The task: find one of 15 crystals that contain oxygen whose mean nearest-neighbour distance is 2.35 Å, within 0.02 Å. We calculate candidates one by one with MACE-MPA-0 in MACE.

We already know the mean atomic mass for each candidate:

| candidate | structure | mean atomic mass (u) |
|---|---|---|
| Zr2HfGeO8 | R-3m | 46.80 |
| Sr2NiTeO6 | Immm | 45.75 |
| KGaSeO | Pmm2 | 50.95 |
| NaTaO3 | Fd-3m | 50.39 |
| Li5TaO5 | C2/m | 26.88 |
| ZrSiO4 | C2/m | 30.55 |
| InBO3 | Pmmn | 34.73 |
| Ni2PtTeO6 | R3 | 53.61 |
| SiGeCSO | Cc | 32.16 |
| KLi2AuO2 | Imm2 | 46.99 |
| Y2TaNbO8 | P2 | 48.30 |
| Sr2MnGaO5F | Pmmm | 39.89 |
| ScInAg2O4 | P-3m1 | 54.94 |
| Mg2SnO4 | Pbam | 33.05 |
| Zn2Sn3O5 | R-3m | 56.69 |

Earlier results for crystals that contain oxygen show that those with a higher mean atomic mass mostly have a larger mean nearest-neighbour distance. We use this to guide the choice.

The first candidate is Ni2PtTeO6. Its mean nearest-neighbour distance comes out as 2.07 Å. Too low. Zn2Sn3O5 has a higher mean atomic mass, 56.69 u. Its result is 2.35 Å. This crystal meets the target. No further calculation is needed.